## Point defects in crystals that contain nitrogen: screening for a given change in volume per atom

Which of these 11 point defects in crystals that contain nitrogen has a change in volume per atom of 11.32 %, within 0.10 %? I calculated the change in volume per atom with PBE in ABINIT 10.8.3, one candidate at a time.

I collected the distance to the site's neighbours of the candidates from earlier calculations in this table:

```
candidate   crystal structure                      defect  mean distance to neighbours (Å)
Ga2PN                    P3m1                      25% Si                            1.750
Al4Ga4P3N5                 Pm                       20% C                            2.025
Si3N4                  P6_3/m  Ge-doped, cell of 28 atoms                            1.833
ScAlGaN3                 P3m1  Zr-doped, cell of 24 atoms                            2.225
AlIn2N3                 P-3m1                      25% Sn                            2.343
Al2Ga4PN5                P3m1                       20% O                            1.989
Ga2InN3                P6_3mc                     16.7% C                            2.054
AlGa2PN2                   Cm                      25% Zn                            2.158
In4SbP2N                 Pmm2                      25% Sn                            2.315
Sn3N4                   Fd-3m                     12.5% O                            2.258
Sc2AlN3                 P-3m1                    16.7% Si                            2.784
```

For point defects in crystals that contain nitrogen, earlier results point to a pattern: a larger distance to the site's neighbours usually comes with a larger change in volume per atom. That is what I went by here.

1. First candidate: Ge-doped Si3N4, with 1.45 %.
2. Since the result is below the target, I picked Sc2AlN3 with 16.7% Si, with a larger distance to the site's neighbours of 2.784 Å. Its result is 11.34 %.

That matches the target of 11.32 % within the tolerance, so this crystal is the one, found after two runs.